An elastic constant C12 of 159 GPa, within 5 GPa, is wanted from one of 15 crystals that contain tin. Calculations with MACE-MPA-0 in MACE 0.3.16 test the candidates one after another. We already know the mean nearest-neighbour distances from earlier calculations. They are:

| candidate | mean nearest-neighbour distance (Å) |
|---|---|
| LuAuSn (half-Heusler) | 2.8752 |
| CaTi2SnO6 (P4/mmm) | 2.1087 |
| Ca2SnPbO6 (P4/mmm) | 2.2261 |
| LiSn2BiO6 (R3) | 2.1141 |
| Ge2SnPb (P-4m2) | 2.6879 |
| Si20Sn3C (P3m1) | 2.3115 |
| Cu2GeSnO6 (R3) | 1.9763 |
| Pt3SnTe8 (P-3m1) | 2.7525 |
| Na2AgSn (P6_3/mmc) | 3.0525 |
| Li2SnN2 (P-3m1) | 2.1244 |
| CdSnPb2Se4 (R3m) | 3.0026 |
| SnPb6Se7 (I4/mmm) | 3.0820 |
| MnRu2Sn (Heusler) | 2.7065 |
| MgZnSn2Sb4 (I-4) | 2.7369 |
| BaSnSeO2 (P4/mmm) | 2.4669 |

In crystals that contain tin, a larger mean nearest-neighbour distance tends to come with a lower elastic constant C12. Earlier results show this, and it steers the next pick.

1. Starting with Pt3SnTe8, we obtain 44 GPa.
2. That is too low. So we take a crystal with a smaller mean nearest-neighbour distance: Cu2GeSnO6, at 1.9763 Å. It gives 154 GPa.

This crystal fits. No further candidate is needed.